For SrNbO3 (cubic perovskite), we need the share of Sr replaced by Ba at which its density comes to 6.476 g/cm³ within 0.050 g/cm³. We find it with PBEsol runs in Quantum ESPRESSO. Any run has to use one of 0, 33.3, 66.7 and 100 %.

The first run, at 33.3 %, gives 6.176 g/cm³. Too low so far. To find the right direction, a second run at 100 % is made, giving 6.810 g/cm³. The linear estimate from the last two runs is about 65 %. At 66.7 %, the nearest setting available, the result is 6.498 g/cm³. Since this falls within the tolerance, no further run is needed.

Each of the runs just described is listed below, in the order in which it was made.

| share replaced (%) | density (g/cm³) |
|---|---|
| 33.3 | 6.176 |
| 100 | 6.810 |
| 66.7 | 6.498 |